The aim is a change in volume per atom of -0.807 % for Sc3InN4 (C2/m), within 0.100 %, by changing the pressure. Each setting was calculated with SevenNet-l3i5, using SevenNet. Keep in mind that we can only run the calculations at 1.5, 3, 4.5 and 6 GPa, so the answer has to be one of those settings.

I started at 4.5 GPa, which gives -2.280 %. Since the result falls short and one run says nothing about the direction, the next step is simply a test at 6 GPa. That gives -2.980 %. If the value changed linearly, the target would be reached near 1.3 GPa. So the next run is at 1.5 GPa, the nearest setting available, giving -0.793 %. That is within the tolerance, so the search stops here.